At which share of Si replaced by Hf does TiSi3O8 (Immm) reach a band gap of 1.742 eV, within 0.040 eV? This is determined by calculations with PBEsol in GPAW 26.7.0. Runs exist for 0, 33.3, 66.7 and 100 % only. Other settings are not covered.

The search starts at 66.7 %, which gives 2.272 eV. Too high. To find the direction, the next run is made at 100 %, giving 2.629 eV. The last step moved away from the target. The next run is on the other side, at 33.3 %, and gives 1.860 eV. The change was in the right direction but short of the target. At 0 %, the result is 1.761 eV. That lies within the tolerance, so no further runs are made.